Goal: the strain along [111] under uniaxial stress at which the volume per atom of Ge3Sn4C (P-43m) reaches 24.72 Å³, within 0.02 Å³. Calculations use PBEsol in GPAW. Calculations can be done for -1.2, 0, +1.2 and +2.4 % and for no other settings.

The first run is at 0 %. It gives 24.88 Å³.

Stretching a crystal usually gives it more volume. The value so far is too high. So −1.2 % is tried next. It gives 24.73 Å³.

This is close enough. The search is complete after two runs.